### Search among crystals of three elements for a target mean nearest-neighbour distance

The aim is to find, among 14 crystals of three elements, a crystal whose mean nearest-neighbour distance is 2.57 Å within 0.04 Å. Each candidate is calculated in turn with HSEsol in the unnamed code. Below, each candidate is listed with its known mean atomic mass.

| candidate | structure | mean atomic mass (u) |
|---|---|---|
| CuAg5Sn6 | R-3 | 109.60 |
| InAuSn | half-Heusler | 143.50 |
| MnFe2Pt5 | I4/mmm | 142.75 |
| MgScZn2 | Heusler | 50.01 |
| In2Ni6C | Fm-3m | 65.98 |
| GaAu5P | P4/mmm | 155.08 |
| InAu6Bi5 | R32 | 195.13 |
| ZnGeO3 | R-3 | 37.20 |
| HfZn3Ga3 | R-3m | 83.40 |
| In5Au6Bi | R32 | 163.74 |
| Fe2CoSn | F-43m | 72.33 |
| SrNiF6 | R-3m | 32.54 |
| InAgO2 | R-3m | 63.67 |
| Cr2AlN | P6_3/mmc | 36.25 |

We rely on a trend found in earlier results for crystals of three elements. A higher mean atomic mass there mostly comes with a larger mean nearest-neighbour distance. This trend informs which candidate to try.

The first calculation, for GaAu5P, gives 2.65 Å.

This result is too high, so the next candidate should have a lower mean atomic mass. It is MnFe2Pt5, with a mean atomic mass of 142.75 u, and gives 2.73 Å.

The value for MnFe2Pt5 went the wrong way. This shows that the mean atomic mass is not the only factor. Since the value is too high, CuAg5Sn6 is taken next for its lower mean atomic mass of 109.60 u. The result is 2.72 Å.

Too high a result calls for a lower mean atomic mass. The candidate Fe2CoSn, at 72.33 u, gives 2.59 Å.

The result agrees with the target of 2.57 Å within the tolerance. This crystal is the one looked for.